I search for the thickness of a film with (10-10) faces at which the surface energy of InN (wurtzite) comes to 1.188 J/m², accepting a deviation of 0.002 J/m². Each run is a PBE calculation in the unnamed plane-wave code. The settings available to me are 6.2, 9.3, 12.4 and 15.5 Å, and nothing in between.

Starting at 15.5 Å, I get 1.192 J/m².

Starting from the extreme setting gave a value that is too high, so I move inward to 12.4 Å. The result is 1.188 J/m². With this I have met the target of 1.188 J/m² after two runs.